The question was at which strain along [111] under uniaxial stress the density of BaRuO3 (cubic perovskite) would reach 7.56 g/cm³, within 0.01 g/cm³, and we answered it with PBEsol calculations in the unnamed plane-wave code. Only the settings -1, 0, +1 and +2 % are admissible for the calculations.

We opened with a run at -1 %. It returned 7.63 g/cm³. At this point the value was too high. We knew that stretching a crystal usually lowers its density, so we moved to +1 %, which gave 7.56 g/cm³. This result was close enough to the target of 7.56 g/cm³, and the search ended after two runs.